The task is to find the pressure at which LaNbO4 (I4_1/a) has a mean nearest-neighbour distance of 1.9659 Å, to within 0.0008 Å, using calculations with r2SCAN+D3(BJ)-ATM in the unnamed plane-wave code. Keep in mind that runs are available only at 0, 3, 6 and 9 GPa, so the answer has to be one of these values.

The first calculation, at 0 GPa, yields 1.9716 Å. Since the value is too high and pressure usually brings the atoms closer together, there is no need to test settings on the other side. The next run, at 3 GPa, produces 1.9656 Å. This result is within the tolerance, which completes the search.